The question was which of 10 crystals of space group P4mm had a minimum optical phonon frequency of 55 cm⁻¹, within 2 cm⁻¹. We calculated the minimum optical phonon frequency one candidate at a time, with PBE in VASP 6.6.1.

Earlier calculations gave the bulk modulus of each candidate. The table lists them.

| candidate | bulk modulus (GPa) |
|---|---|
| Ba2TiPbO6 | 104.52 |
| KNaLi2Se2 | 23.84 |
| WMoSi2Ge2 | 187.50 |
| Hf3TiCN3 | 253.86 |
| NiPtRu2 | 256.70 |
| MnCoPdPt | 133.61 |
| Rb2Mg2BiSb | 18.63 |
| Hf2Si2PCl | 115.76 |
| Hf2Ge2PI | 57.77 |
| Hf2CdAg | 95.95 |

Earlier results for crystals of space group P4mm showed a pattern. Those with a higher bulk modulus mostly had a higher minimum optical phonon frequency. This guided the choice.

The search began with Hf2CdAg, which gave 82 cm⁻¹. This was too high. We picked Rb2Mg2BiSb, with a lower bulk modulus of 18.63 GPa. The result was 55 cm⁻¹. That result lay within the tolerance. This was the crystal looked for, found after two runs.